We sought the biaxial strain in the (0001) plane at which the minimum direct gap of SiGe (wurtzite) reaches 1.55 eV, within 0.02 eV, using G0W0@PBE calculations in VASP 6.6.1. Before these calculations, the structures were relaxed with r2SCAN, which is a different method. Runs can be performed at -2.4, -1.6, -0.8 and 0 %, and at no other setting.

At 0 %, the first calculation gave 1.09 eV. The search began at an extreme setting. That run gave a value below the target. All remaining candidates therefore lie on one side. The next run, at -0.8 %, gives 1.24 eV. A linear estimate from the last two runs places the target near -2.45 %. We used the nearest available setting, -2.4 %, and obtained 1.54 eV. This meets the tolerance. In total, the search required three runs.